For Zn3Ni3Ge2 (Pmm2), we look for the shear strain between [001] and [010] at which the mean nearest-neighbour distance equals 2.498 Å within 0.001 Å. Each run uses vdW-DF-C09 in SIESTA. Our calculations admit no settings other than 0, +1.12, +2.25 and +3.38 %.

The search opens with a run at 0 %. It yields 2.509 Å. An extreme setting starts the search, and its result exceeds the target. This leaves candidates on one side only. Among them, +2.25 % comes next and gives 2.503 Å. A straight line through the last two runs reaches the target at about +4.1 %. The nearest available setting is +3.38 %, and it gives 2.498 Å. Here the result reaches the target of 2.498 Å within the tolerance, and the search ends.